For TiVSi4 (F222), we look for the biaxial strain in the (100) plane at which the density comes to 4.437 g/cm³ within 0.010 g/cm³. All runs use PBE and are done in VASP. Runs can be done at -3.6, -2.4, -1.2 and 0 %, but not at any setting in between or beyond.

Our starting point is 0 %, which gives 4.348 g/cm³.

The current result is too low. Given that stretching a crystal usually lowers its density, the setting -1.2 % is the sensible next step, and it yields 4.435 g/cm³.

That meets the target of 4.437 g/cm³. The search is complete after two runs.